Target transverse strain for Si (I4_1/amd): a search over strain along [110] under uniaxial stress

Using PBE in CP2K, I look for the strain along [110] under uniaxial stress at which Si (I4_1/amd) reaches a transverse strain of −0.6 %, within 0.1 %. The settings I can compute are limited to -2.4, -1.2, +1.2 and +2.4 %.

At −2.4 %, the result is 0.5 %. So far the result is too high. Because a crystal that is stretched in one direction usually shrinks across it, the next run used +1.2 %. It gives −0.3 %.

A straight line through the last two runs reaches the target at about +2.5 %. The nearest available setting is +2.4 %, which gives −0.7 %. The value is close enough to −0.6 %, so I end the search after three runs.